The target is a maximum zone-centre phonon frequency without LO shift of 239.08 cm⁻¹, within 30.00 cm⁻¹. The candidates are 12 crystals that contain germanium. One candidate at a time is calculated with SevenNet-l3i5+D3(BJ) in SevenNet 0.13.0. The volume per atom of every candidate is known from earlier calculations. It is listed below.

| candidate | volume per atom (Å³) |
|---|---|
| Sc2TiGeO7 (Cmc2_1) | 10.9 |
| Si2GeSnO8 (Pm) | 9.3 |
| MgCdGe2O6 (R3) | 10.7 |
| HfSi2GeO8 (I-4m2) | 10.2 |
| Sc2HfGeO7 (Cmc2_1) | 11.8 |
| Mg2TiGeO6 (R3) | 10.1 |
| TiZn2GeO6 (R3) | 10.1 |
| CdCu2GeSe4 (I-42m) | 22.9 |
| CdGeAs2 (I-42d) | 25.3 |
| Zn4SiGeO8 (I-4) | 12.0 |
| In4GeO8 (C2/m) | 13.7 |
| SiGePb2O8 (Pm) | 11.3 |

For crystals that contain germanium, the volume per atom and the maximum zone-centre phonon frequency without LO shift tend to move in opposite directions. A larger volume per atom usually means a lower maximum zone-centre phonon frequency without LO shift. The search uses this pattern.

For Sc2TiGeO7, the first candidate, the maximum zone-centre phonon frequency without LO shift is 873.66 cm⁻¹.

The value is too high. The search moves to a larger volume per atom. For CdGeAs2, with 25.3 Å³, the result is 242.90 cm⁻¹.

With this result the search is complete after two runs. This crystal is the answer.